Goal: among 12 crystals that contain magnesium, one with a basal-plane lattice thermal conductivity at 300 K of 15.1 W/(m K), within 0.8 W/(m K). Candidates run one by one with PET-OMat-S in UPET. Each candidate with its known mean atomic mass:

```
candidate         mean atomic mass (u)
MgIn2Se4 (I-42m)                  81.4
MgF2 (rutile)                     20.8
Mg2ZnCdO4 (P3m1)                  36.3
MgHgSe2 (I-42d)                   95.7
MgCd2S3 (I-4m2)                   57.6
BaMg2Sb2 (P-3m1)                  85.9
CaMg2AsP (P3m1)                   38.9
MgGeN2 (I-42d)                    31.2
MgSiO3 (R-3)                      20.1
MgAlInO4 (R3m)                    32.9
MgGeO3 (R-3)                      29.0
MgZn2Te3 (I-4m2)                  89.6
```

The choice is guided by earlier results for crystals that contain magnesium: where the mean atomic mass is higher, the basal-plane lattice thermal conductivity at 300 K is mostly lower.

MgCd2S3 first: 10.6 W/(m K). The result is too low, so CaMg2AsP follows, its mean atomic mass lower at 38.9 u. Result 5.0 W/(m K). The result for CaMg2AsP goes the wrong way. Mean atomic mass does not decide everything. Search goes on. To raise the value, you take MgSiO3, with a lower mean atomic mass (20.1 u), and obtain 22.3 W/(m K). Linear estimate from the last two results: mean atomic mass about 27.9 u. Closest remaining is MgGeO3, at 29.0 u, giving 13.3 W/(m K). The value lies below the target, and a candidate with a lower mean atomic mass is taken: MgF2 (20.8 u), which gives 14.8 W/(m K). This crystal meets the target of 15.1 W/(m K) within tolerance. Search ends.